### Data on Sr2TiRuO6 (I4/m): volume per atom versus biaxial strain in the (100) plane

At which biaxial strain in the (100) plane does the volume per atom of Sr2TiRuO6 (I4/m) come to 12.53 Å³, within 0.01 Å³? The question was answered with PBE calculations carried out in CP2K. Runs are available at -0.5, 0, +0.5 and +1 % and at no other settings, which means the setting in question can only be one of these.

The search begins at 0 %, where the result is 12.37 Å³. It is known that stretching a crystal usually gives it more volume. With the current value too low, this pointed the search toward +1 %, and the run there gave 12.53 Å³. The result is within the tolerance of the target, which concludes the search.